**A target band gap among crystals of three elements**

Among 11 crystals of three elements, we look for a band gap of 3.722 eV with a tolerance of 0.100 eV. The band gap of each candidate is calculated with r2SCAN+D3(BJ) in GPAW, one at a time. All structures had first been relaxed with PBEsol. The properties were then calculated with another method. The following table shows each candidate with its known mean atomic mass.

```json
[
  {"candidate": "GeSiC2", "structure": "R3m", "mean atomic mass (u)": 31},
  {"candidate": "Si2GeN4", "structure": "P2_1/m", "mean atomic mass (u)": 26},
  {"candidate": "Al2AsP", "structure": "R3m", "mean atomic mass (u)": 40},
  {"candidate": "Li2AuGe", "structure": "F-43m", "mean atomic mass (u)": 71},
  {"candidate": "Al2GaN3", "structure": "P3m1", "mean atomic mass (u)": 28},
  {"candidate": "Hg3SeS2", "structure": "I-4m2", "mean atomic mass (u)": 124},
  {"candidate": "CdAgN", "structure": "P-6m2", "mean atomic mass (u)": 78},
  {"candidate": "Na6BiSb", "structure": "P-6m2", "mean atomic mass (u)": 59},
  {"candidate": "Sr3CaSe4", "structure": "Pm-3m", "mean atomic mass (u)": 77},
  {"candidate": "InIO3", "structure": "P6_3", "mean atomic mass (u)": 58},
  {"candidate": "AgHgN", "structure": "P-6m2", "mean atomic mass (u)": 107}
]
```

For crystals of three elements, earlier results give a useful rule: when the mean atomic mass is higher, the band gap is mostly smaller. The choice below follows this rule.

First, Na6BiSb is calculated. The result is a band gap of 0.603 eV. This is too low, so the next candidate should have a lower mean atomic mass. We take Si2GeN4, whose mean atomic mass is 26 u. It gives 4.288 eV. Linear estimate from the last two results: mean atomic mass about 31 u. The nearest remaining candidate, GeSiC2 at 31 u, gives 1.770 eV. Too low. Following the rule of thumb, we pick Al2GaN3, with a lower mean atomic mass of 28 u. The result is 3.679 eV. The value is within the tolerance. This crystal is therefore the one sought, and the search ends after four runs.